The objective is a density of 5.891 g/cm³ for Sr2CaMgCu4Sb4 (C2/m), to within 0.008 g/cm³, by adjusting the biaxial strain in the (001) plane. Each run is a PBEsol calculation in the unnamed plane-wave code. Calculations are available only at the following settings: -1, -0.5, 0, +0.5 and +1 %.

The first run, at -1 %, gives 6.035 g/cm³. The value so far is too high. Since stretching a crystal usually lowers its density, the next run uses 0 %, which gives 5.952 g/cm³. A linear estimate from the last two runs places the target near +0.73 %. The run is therefore made at +0.5 %, the closest available setting, and gives 5.909 g/cm³. Moving in the same direction, a run is made at +1 %, since the previous step fell short. It gives 5.868 g/cm³. No setting is found. The target of 5.891 g/cm³ falls between the results of +0.5 % and +1 %, which are adjacent settings, and neither is within the tolerance. The result for +0.5 %, 5.909 g/cm³, is the closer of the two. Linear interpolation gives about +0.72 % as the setting that would meet the target.